The aim is to find the biaxial strain in the (001) plane at which Ba4Sn5PbO15 (P4/mmm) has a mean nearest-neighbour distance of 2.230 Å, to within 0.002 Å. Runs are made with PBE in VASP. The calculations are limited to -2, -1, 0, +1 and +2 %, and no other settings are possible.

A first calculation at -1 % gives 2.245 Å.

So far the result is too high. From physics we know that stretching a crystal usually moves its atoms apart. Following that, the next run is at -2 %, which gives 2.230 Å. That is within tolerance: -2 % gives 2.230 Å, after two runs in all.